# Matching a desired density within a set of crystals that contain oxygen

We wish to identify which of 17 crystals that contain oxygen comes within 0.200 g/cm³ of a density of 3.531 g/cm³. Each candidate is calculated separately in VASP with RPBE.

We already know the mean atomic mass of all candidates. It is listed below.

| candidate | structure | mean atomic mass (u) |
|---|---|---|
| BaSrTi2O6 | Fm-3m | 41.67 |
| ZrHfO4 | P-4m2 | 55.62 |
| LaScAl2O6 | R32 | 33.38 |
| ReO3 | P6_322 | 58.55 |
| TiAl2PbO6 | I-42m | 40.50 |
| WMoO4 | Cmmm | 57.30 |
| SnSiO4 | P-3m1 | 35.13 |
| MgO2 | fluorite | 18.77 |
| ScTaO4 | P-4m2 | 48.32 |
| Sr2HfSnO6 | P4/m | 56.84 |
| WO2 | rutile | 71.95 |
| ZrHfPb2O6 | P4/mmm | 78.01 |
| TiO2 | P4_2/mnm | 26.62 |
| AlBO3 | R-3c | 17.16 |
| ZrHfSiGeO8 | I-4m2 | 41.54 |
| Ge2SnO6 | C222 | 40.00 |
| BaSrZr2O6 | Fm-3m | 50.34 |

To choose among the candidates, we can draw on earlier results for crystals that contain oxygen. In these, crystals with a higher mean atomic mass mostly have a higher density.

We begin with Sr2HfSnO6. Its density comes out as 6.634 g/cm³. The result exceeds the target. Following the rule of thumb, we move to a lower mean atomic mass and calculate LaScAl2O6, whose mean atomic mass is 33.38 u. The result is 5.144 g/cm³. This is too high, so we next choose a crystal with a lower mean atomic mass: AlBO3, whose mean atomic mass is 17.16 u. It gives 3.414 g/cm³. Its value matches the target of 3.531 g/cm³ within the tolerance, so this crystal is the one we sought.